### CaF2 (fluorite): finding the biaxial strain in the (001) plane that gives the wanted density

The density of CaF2 (fluorite) should come to 3.137 g/cm³ (tolerance 0.009 g/cm³). The biaxial strain in the (001) plane is varied, and each setting is calculated with SevenNet-0+D3(BJ) in SevenNet. Calculations are limited to -1, 0, +1 and +2 %.

First run at 0 %: 3.161 g/cm³.

Current value too high. As stretching a crystal usually lowers its density, +1 % is the setting to try now. It gives 3.118 g/cm³.

Search ends without a match. 0 % and +1 % are adjacent settings, and 3.137 g/cm³ falls between their results. Neither is within the tolerance. The nearer one is +1 %, with 3.118 g/cm³. Linear interpolation puts the target at about +0.6 %.